This section reports on a search among 10 elemental crystals for one with a Debye temperature of 2320.4 K, with a tolerance of 8.0 K. Each candidate is calculated in turn with Tersoff in LAMMPS.

Earlier calculations give the following values of the volume per atom for the candidates.

```
candidate      volume per atom (Å³)
Si (I4/mmm)                  21.288
Ge (P4_32_12)                21.782
Ge (P6_3/mmc)                22.627
C (P6_3/mmc)                  5.667
Si (R-3)                     18.193
Ge (Ia-3)                    20.981
Si (Ia-3)                    18.332
Ge (I4/mmm)                  24.162
Ge (diamond)                 22.627
Si (Cmcm)                    21.983
```

For elemental crystals, a larger volume per atom has mostly been accompanied by a lower Debye temperature in earlier results. This relation is used to direct the search.

The first candidate is Si (Ia-3), whose Debye temperature comes out as 511.6 K.

Because the result is too low, a candidate with a smaller volume per atom followed, namely C with 5.667 Å³. The calculated value is 2319.1 K.

As this agrees with the target of 2320.4 K, the crystal in question is the one sought, found after two runs.